**The density of Sc2Al2InN5 (Immm) as a function of strain along [100] under uniaxial stress**

At what strain along [100] under uniaxial stress would the density of Sc2Al2InN5 (Immm) reach 5.298 g/cm³, within 0.009 g/cm³? Calculations with PBEsol in VASP were used to find out. Only a fixed set of settings was available for the simulations: -3, -1.5, 0, +1.5 and +3 %.

A first calculation at 0 % yielded 5.211 g/cm³. The value so far was too low. Since stretching a crystal usually lowers its density, the next run used −3 %, which gave 5.303 g/cm³. That settled it. The result lay within the tolerance, and two runs had been enough. An interpolation between the runs put the exact value of 5.298 g/cm³ at about −2.84 %.